At which share of As replaced by P does the lattice parameter a of AlGaSbAs (P3m1) reach 4.139 Å, within 0.004 Å? We answer this with calculations using PET-MAD-S 1.6+D3(BJ) in UPET. Runs can be done at 0, 33.3, 66.7 and 100 %, and at no other setting.

Run 1 is at 100 % and gives 4.059 Å. The result of the first run, made at the edge of the range of settings, was below the target. This leaves settings on one side only. Of these, 33.3 % is run next, with the result 4.111 Å. The direction was right, but the step was too small. A run at 0 %, further in the same direction, gives 4.137 Å. The result meets the target of 4.139 Å within the tolerance. The search stops here.